The aim of this search is to find which of 13 crystals of the CsCl type has a lattice parameter a of 2.493 Å, within 0.020 Å. The lattice parameter a is calculated for one candidate at a time with PBEsol in the unnamed plane-wave code. The known values of mean atomic mass for the candidates are collected in the table below.

| candidate | mean atomic mass (u) |
|---|---|
| MnS | 43 |
| GdRh | 130 |
| AgZn | 87 |
| NbRu | 97 |
| LiH | 4 |
| YCu | 76 |
| HfPd | 142 |
| PdIn | 111 |
| ZnAg | 87 |
| LiCl | 21 |
| CuPd | 85 |
| AlAu | 112 |
| TlI | 166 |

For crystals of the CsCl type, a higher mean atomic mass has mostly been accompanied by a larger lattice parameter a in earlier results. This relation is used to direct the search. The first candidate is TlI, whose lattice parameter a comes out as 4.135 Å. As the value is too high, the search moved to a lower mean atomic mass, taking LiH (4 u). The outcome was 2.491 Å. This crystal is therefore the one sought, and the search is concluded after two runs.